## Finding a target volume per atom for Al3Pt2 (P-3m1) by varying the pressure

Here we search for the pressure that gives Al3Pt2 (P-3m1) a volume per atom of 15.301 Å³, with a tolerance of 0.060 Å³, by running MACE-MPA-0 calculations in MACE 0.3.16. Runs are available at 0, 5, 10 and 15 GPa and at no other settings.

To begin, we try 0 GPa. The result is 16.160 Å³. A value that is too high can be corrected with some basic physics: pressure lowers the volume per atom. So we move to 10 GPa. This gives 15.321 Å³. This lies within the tolerance, so we are done.